Search among crystals of three elements for a crystal with the wanted effective hole mass

Among 12 crystals of three elements, we look for one whose effective hole mass equals 4.25 mₑ, within 0.08 mₑ, calculating one candidate after another with r2SCAN in VASP.

From earlier calculations, the minimum direct gap of every candidate is already known:

```
candidate     structure  minimum direct gap (eV)
AlB3N4            P-4m2                     4.03
Sc3AlN4            Imm2                     2.31
WPbO4             P2_13                     4.87
K3SbSe4             R3c                     1.81
AlGa3S6              R3                     1.77
TaNbN2               Pc                     0.92
AgTcO4           I4_1/a                     1.87
Cd6Te5Se           P31m                     1.10
GaBP2             P-4m2                     1.00
CeSO       half-Heusler                     1.38
Ba3SeO2           P-3m1                     2.14
TaVO5                Pm                     1.61
```

Earlier results for crystals of three elements show that those with a larger minimum direct gap mostly have a larger effective hole mass. This guides the choice of the next candidate.

1. A calculation on K3SbSe4 opens the search and returns 1.31 mₑ.
2. Since the value is too low, the next choice is WPbO4, with a larger minimum direct gap of 4.87 eV. The calculation returns 4.27 mₑ.

That identifies the crystal in question, which ends the search after two runs.